Finding the pressure that gives LiCoO2 (R-3m) a chosen minimum direct gap

At what pressure does the minimum direct gap of LiCoO2 (R-3m) come to 1.907 eV, within 0.005 eV? To answer this, we carried out G0W0@PBEsol calculations with VASP 6.6.1. The crystal structures used here had been relaxed beforehand with PBEsol. The setting can take only the values 0, 1.5, 3 and 6 GPa, and no other values were available for the calculations.

The first run, at 3 GPa, gives 1.936 eV. The value is above the target. Since one run alone cannot tell us which way to go, we tried 0 GPa next and obtained 1.891 eV. Fitting a straight line to the last two points gives an estimate of about 1.1 GPa. The next run is at the nearest available setting, 1.5 GPa, and gives 1.905 eV. With this, the target of 1.907 eV is met within the tolerance, and the search is finished after three runs.

All of the runs described in this section are summarized below, in the sequence in which they were performed.

| pressure (GPa) | minimum direct gap (eV) |
|---|---|
| 3 | 1.936 |
| 0 | 1.891 |
| 1.5 | 1.905 |